## Tuning the maximum zone-centre phonon frequency without LO shift of Ni3Ge (Cu3Au type) by biaxial strain in the (111) plane

The aim is to find the biaxial strain in the (111) plane at which the maximum zone-centre phonon frequency without LO shift of Ni3Ge (Cu3Au type) reaches 319 cm⁻¹, within 4 cm⁻¹. Calculations with r2SCAN in VASP 6.6.1 are used to answer this. Calculations are available only at -4.5, -3, -1.5 and 0 %, so the question can be answered only for these settings.

The first run, at -3 %, gives 342 cm⁻¹.
A second run at -4.5 % serves to find the direction, as the first value is too high. This run yields 368 cm⁻¹.
A straight line through the last two runs reaches the target at about -1.7 %. The nearest available setting is -1.5 %, which gives 318 cm⁻¹.
Since the target of 319 cm⁻¹ is met within the tolerance, the search stops here.